Out of 12 crystals of space group R3m that contain sulfur, the goal is one with a band gap of 0.67 eV, within 0.09 eV. Candidates are calculated one after another with LDA in Quantum ESPRESSO 7.5. Before these calculations, the structures had been relaxed with a different method, r2SCAN. The mean atomic mass is already known for every candidate, as listed below.

```
candidate   mean atomic mass (u)
ZnS                        48.72
ZnCd4Se2S3                 76.91
Cd2TeS                     96.12
MgZn2S3                    41.87
MgGaInS4                   48.16
CdHg3S4                   105.30
Ga4CdAs4S                  72.30
Al4CdAs4S                  55.21
Cd5Te2SeS2                 96.03
HgPbS2                    117.98
HgS                       116.33
Li3TaSe3S                  58.84
```

What helps in picking candidates is that, for crystals of space group R3m that contain sulfur, earlier results mostly pair a higher mean atomic mass with a smaller band gap.

I started with CdHg3S4, which gives 0.00 eV. That is too low, so the next candidate should have a lower mean atomic mass: ZnCd4Se2S3, with 76.91 u. It gives 0.32 eV. A linear estimate from the last two results suggests a mean atomic mass of about 45.86 u. Among those left, MgGaInS4 is closest with 48.16 u. Its result is 0.69 eV. So this crystal is the one, found after three runs.